Using SCAN in VASP, we calculate the mean nearest-neighbour distance of 13 crystals of space group Cm one at a time until one reaches 2.571 Å, within 0.030 Å.

The mean atomic mass is known for all candidates. The table collects it.

```
candidate     mean atomic mass (u)
AlInS3                          48
TiNbCN                          42
Al3InN4                         31
AlIn3SbP3                       73
Ge2Sn3                         100
In2AsP                          84
Ga2InN3                         49
GaAl3N4                         26
Al6Sb3As2P                      59
Si9Sn                           37
Al3Ga2InP2N4                    38
Ge5Sn3                          90
Si4GeSn3                        68
```

Earlier results for crystals of space group Cm show that those with a higher mean atomic mass mostly have a larger mean nearest-neighbour distance. We use this to guide the choice.

1. Our first choice, Al6Sb3As2P, yields 2.478 Å.
2. The result falls short, so we pick Si4GeSn3, whose mean atomic mass is higher at 68 u. We obtain 2.482 Å.
3. That is too low, so we turn to a crystal with a higher mean atomic mass: AlIn3SbP3, with 73 u. It gives 2.511 Å.
4. A straight line through the last two results puts the target at a mean atomic mass of about 83 u. Of the candidates left, In2AsP comes nearest (84 u), and it gives 2.578 Å.

That value matches the target, 2.571 Å, and the search ends after four runs.